Among 12 crystals of space group C2, the one with a mean nearest-neighbour distance of 1.72 Å, within 0.03 Å, is sought. The mean nearest-neighbour distance is calculated with MACE-MPA-0+D3(BJ) in MACE 0.3.16 for one candidate at a time.

Before the search, the mean atomic mass of each candidate is already available, as shown in the following table.

| candidate | mean atomic mass (u) |
|---|---|
| Zr3Hf3Ge2O16 | 50 |
| LuInSi2O7 | 42 |
| MgZn3Hg2O6 | 60 |
| AlGaP2Se8 | 66 |
| Cs2Ag2SiGeO6 | 57 |
| Al3AsP2O12 | 23 |
| Zr2HfTiSO7 | 46 |
| CsCuH2O2 | 38 |
| Ge2CO6 | 28 |
| LaAlSi2O7 | 30 |
| RbCuH2O2 | 31 |
| AlGa5Sb4As2 | 84 |

For crystals of space group C2, it is known from earlier results that a higher mean atomic mass is mostly accompanied by a larger mean nearest-neighbour distance. This trend is used to select the next candidate. For RbCuH2O2, the first candidate, the calculated mean nearest-neighbour distance is 1.41 Å. This result is below the target, so a crystal with a higher mean atomic mass is taken next: Zr3Hf3Ge2O16, whose mean atomic mass is 50 u. It gives 1.95 Å. From the last two results, a linear estimate points to a mean atomic mass of roughly 42 u. Among those left, LuInSi2O7 is closest with 42 u. It returns 1.73 Å. The target is thereby met within the tolerance, and this crystal is taken as the one looked for.